**Which strain along [001] under uniaxial stress gives Si2C3 (I-4m2) the volume per atom we want**

What strain along [001] under uniaxial stress puts the volume per atom of Si2C3 (I-4m2) at 9.03 Å³? Within 0.01 Å³ is good enough. We try settings one by one with LDA in CP2K. The choices are -2.4, -1.2, 0, +1.2 and +2.4 %. Those are the only settings we can run.

We start at 0 %. That gives 9.15 Å³. Our value is too high. Because stretching a crystal usually gives it more volume, the next step is -2.4 %. It gives 9.04 Å³. This one is within the tolerance. So we are finished. It took two runs.